A crystal with a chosen surface energy among films with (010) faces that contain tungsten

The question is which of 9 films with (010) faces that contain tungsten has a surface energy of 2.7 J/m², to within 0.1 J/m². We answer it with PBE calculations in the unnamed plane-wave code, one candidate at a time.

Earlier calculations report the mean nearest-neighbour distance of all candidates, and the table below summarises these values.

| candidate | crystal structure | film | mean nearest-neighbour distance (Å) |
|---|---|---|---|
| AlWMo2N4(010) | Cm | 7.7 Å | 1.924 |
| TiW2(010) | Cmmm | 6.7 Å | 2.705 |
| W2MoSi4Ge2(010) | Imm2 | 4.9 Å | 2.504 |
| ZrWSi2Ge2(010) | Amm2 | 9.5 Å | 2.645 |
| TiAl4W(010) | Amm2 | 5.8 Å | 2.702 |
| HfWO4(010) | Cmmm | 10.5 Å | 1.999 |
| MgWO4(010) | P2/c | 17.3 Å | 1.876 |
| Mn2WB4(010) | Immm | 4.6 Å | 1.948 |
| W5Mo(010) | Cmmm | 9.0 Å | 2.690 |

For films with (010) faces that contain tungsten, earlier results link a larger mean nearest-neighbour distance to a higher surface energy in most cases, which directs the search.

1. The first candidate, MgWO4(010), gives 0.5 J/m².
2. The value falls short of the target, and we choose TiW2(010), whose mean nearest-neighbour distance is larger at 2.705 Å. It gives 2.7 J/m².

This crystal meets the requirement, and no further candidates need checking.